Calculations with MACE-MPA-0 in MACE 0.3.16 were used to locate the strain along [0001] under uniaxial stress at which the uniaxial stress of Al2GaP3 (P3m1) came to -2.32 GPa, within 0.20 GPa. Only the settings -1.6, -0.8, +0.8 and +1.6 % were available for the calculations.

The first run, at -0.8 %, gave -1.16 GPa. The result was too high, so the next setting was taken on the side indicated by the relation that more stretching needs more tensile stress. -1.6 % was then calculated, giving -2.31 GPa. The result was accordingly accepted as matching the target of -2.32 GPa, and the search was stopped.